Which of 16 crystals of four elements has a formation energy of -0.446 eV/atom, within 0.080 eV/atom? To find out, the formation energy is calculated with PBE in the unnamed code, one candidate at a time.

What earlier calculations tell us about the mean nearest-neighbour distance of the candidates is summarised in this table.

| candidate | structure | mean nearest-neighbour distance (Å) |
|---|---|---|
| Si2GeSnO8 | C2 | 1.6738 |
| ZrTiPb2O6 | I4/m | 2.1364 |
| YAgSO | I-4m2 | 2.4899 |
| Be2CdHgS4 | P3m1 | 2.2221 |
| VMn2AlO6 | R3 | 1.9182 |
| In3B4Sb4As3 | R3m | 2.3363 |
| AlGaSbAs | I2_12_12_1 | 2.5447 |
| AlGa2SbAs2 | P3m1 | 2.5172 |
| CoPdSiGe | P2_1 | 2.3704 |
| ZrNbVN3 | I4mm | 2.1082 |
| Mg3CdSeS3 | Amm2 | 2.5019 |
| GaInAg2Se4 | I-4 | 2.5371 |
| HfTi2Nb3N6 | Pmm2 | 2.1698 |
| ZnGeAsP | I2_12_12_1 | 2.4034 |
| La2FeCoSi2 | P-4m2 | 2.5658 |
| TaNbWSi6 | P2 | 2.5632 |

Earlier results for crystals of four elements offer a useful guide: among them, a larger mean nearest-neighbour distance mostly goes with a higher formation energy. That pattern shapes the choice of which candidate to try.

To start with, AlGaSbAs is calculated and gives -0.276 eV/atom. Since the value is above the target, the search moves to a crystal with a smaller mean nearest-neighbour distance, namely Mg3CdSeS3 (2.5019 Å), which gives -1.199 eV/atom. Being too low, the result points towards a larger mean nearest-neighbour distance, so GaInAg2Se4 is tried next. Its mean nearest-neighbour distance is 2.5371 Å, and it yields -0.438 eV/atom. This result is close enough to the target of -0.446 eV/atom, which makes this crystal the one sought.